The question is simple: for which biaxial strain in the (0001) plane does the maximum zone-centre phonon frequency without LO shift of Ga2O3 (R-3c) come to 734 cm⁻¹, within a margin of 3 cm⁻¹? Calculations with r2SCAN in the unnamed code supply the answer. The choice is limited, as the calculations can be carried out only at -2.4, -1.2, 0, +1.2 and +2.4 %.

We begin at 0 %, which yields 700 cm⁻¹. The result lies below the target. To learn which way to move, we need a second point, so the next run is at +2.4 %. It comes out at 666 cm⁻¹. On a straight line through the last two points, the target falls at about -2.4 %. The closest setting we can use is -2.4 %, and it yields 733 cm⁻¹. That lies within the tolerance, and no further runs are needed.